# Finding the thickness of a film with (001) faces that gives LuN (rock salt) a chosen minimum direct gap

For LuN (rock salt), which thickness of a film with (001) faces gives a minimum direct gap of 0.290 eV? Within 0.010 eV is close enough. Calculations with PBE in Quantum ESPRESSO will tell. Calculations can be run at 7.1, 9.5, 11.9 and 14.3 Å, and at no other setting.

The first run is at 9.5 Å. It gives 0.345 eV. The result lies above the target, and one run gives no direction. So we also run at 11.9 Å, which gives 0.285 eV. That is close enough to 0.290 eV. The search stops after two runs.